## Identifying crystals of three elements with a target elastic constant C44

From a pool of 15 crystals of three elements, one candidate at a time is calculated with PBEsol+D3(BJ) in SIESTA 5.4.2, with the goal of finding an elastic constant C44 of 59.88 GPa to within 2.00 GPa.

Earlier calculations provide the volume per atom for every candidate, as summarised in the following table.

```
candidate         structure  volume per atom (Å³)
InAlN2                 P3m1                  12.8
MgSnN2                 P3m1                  14.1
Cd4HgSe5              I-4m2                  28.1
Cd2HgSe3               P3m1                  27.3
GaInSe2                 R3m                  25.6
Cd2HgTe3               P3m1                  32.7
Ga3As2P                P3m1                  21.6
In2SeS                  R3m                  26.7
NaCdF3     cubic perovskite                  16.3
MgCd4Se5              I-4m2                  27.5
Ga2SeS                P-6m2                  21.9
AlGa2As3               P3m1                  22.5
Zn4SeS3               P-43m                  19.9
Ga2AsP                P-4m2                  21.2
AlInAs2                P3m1                  25.1
```

In the case of crystals of three elements, earlier work shows that a larger volume per atom is largely associated with a lower elastic constant C44, and the search is steered accordingly.

We begin with MgCd4Se5, for which the elastic constant C44 is 20.60 GPa. Since the result lies below the target, the next candidate should have a smaller volume per atom. The choice is NaCdF3 (16.3 Å³), giving 6.09 GPa. NaCdF3 does not follow the expected trend, as its result lies further from the target. Evidently the volume per atom is not decisive on its own, and further candidates are calculated. Since the result lies below the target, the next candidate should have a smaller volume per atom. The choice is InAlN2 (12.8 Å³), giving 58.79 GPa. After three runs, InAlN2 is found to give 58.79 GPa, within tolerance of the target.